Candidates are 14 crystals that contain antimony. Want degree of spin polarisation near the Fermi level at 12.3 %, within 3.0 %. PBE in Quantum ESPRESSO, one at a time. Table of candidates with their known mean atomic mass:

\begin{tabular}{lrr}
\hline
candidate & structure & mean atomic mass (u) \\
\hline
MnPd2Sb & Heusler & 97.38 \\
TiFeSb4 & I422 & 98.46 \\
Mn2CdSb & P-6m2 & 86.01 \\
MnCu3Sb2 & P4mm & 81.52 \\
Sr2VSbO6 & Pm & 44.39 \\
GaFe2Sb & P2\_1 & 75.79 \\
Ba2MnReSb4 & I-4m2 & 125.36 \\
Ca2VSbO6 & I4/m & 34.89 \\
Ca2FeSbO6 & P4/mmm & 35.38 \\
MnAuSb & half-Heusler & 124.56 \\
Mn2PbSb & P-6m2 & 109.71 \\
LaMnSbO & P4/nmm & 82.90 \\
Mn2SbAs & P-6m2 & 76.64 \\
FeCu3Sb2 & P4mm & 81.67 \\
\hline
\end{tabular}

We pick using a trend seen before in crystals that contain antimony. Those with a higher mean atomic mass mostly have a lower degree of spin polarisation near the Fermi level. The trend is not assumed beyond crystals that contain antimony.

Sr2VSbO6 first. Result: 72.4 %.

The value is too high. With a higher mean atomic mass of 109.71 u, Mn2PbSb is next and gives 10.8 %.

This is the one. We stop here.